Finding the share of Mo replaced by W that gives Mo (bcc) the wanted density of states near the Fermi level

This search concerns Mo (bcc). We want the share of Mo replaced by W at which its density of states near the Fermi level is 0.463 states/eV per atom, within 0.009 states/eV per atom. All runs use r2SCAN in the unnamed code. You can run the calculation at 0, 50, 75 and 100 %, but at no other setting.

At 100 %, the first run gives 0.426 states/eV per atom. Our first run took an end setting. The value came out too low. So we can only move in one direction. We try 50 % and get 0.480 states/eV per atom.

A straight line through the last two points crosses the target near 66 %. The closest setting we can run is 75 %. It gives 0.457 states/eV per atom. That meets the target of 0.463 states/eV per atom. No more runs are needed.

The next table shows every run described above, in order.

| share replaced (%) | DOS within 0.4 eV of the Fermi level (states/eV per atom) |
|---|---|
| 100 | 0.426 |
| 50 | 0.480 |
| 75 | 0.457 |